To find which of 9 crystals that contain aluminium has a Young's modulus of 251.8 GPa within 2.0 GPa, I calculated the Young's modulus for one candidate at a time with PET-OMat-S+D3(BJ) in UPET. Here are the mean nearest-neighbour distances of the candidates, taken from calculations done before:

| candidate | mean nearest-neighbour distance (Å) |
|---|---|
| Al2In4SbAs5 (Cm) | 2.561 |
| AlGaInAs3 (Pm) | 2.485 |
| AlGa7As6P2 (R3) | 2.400 |
| AlIn3S6 (R3) | 2.465 |
| AlGaSbP (Pmm2) | 2.460 |
| AlGaIn2P4 (P-4m2) | 2.418 |
| Al3InN4 (P-43m) | 1.940 |
| Al4Sb3As (P-43m) | 2.561 |
| AlGaIn2Te4 (P3m1) | 2.703 |

Looking at earlier results for crystals that contain aluminium, the ones with a larger mean nearest-neighbour distance mostly show a lower Young's modulus, so the mean nearest-neighbour distance serves as a guide in the choice. For Al2In4SbAs5, the first one tried, the Young's modulus is 66.9 GPa. The result is below the target, so I moved to a crystal with a smaller mean nearest-neighbour distance, namely Al3InN4 (1.940 Å). That gives 251.4 GPa. So this crystal is the one, found after two runs.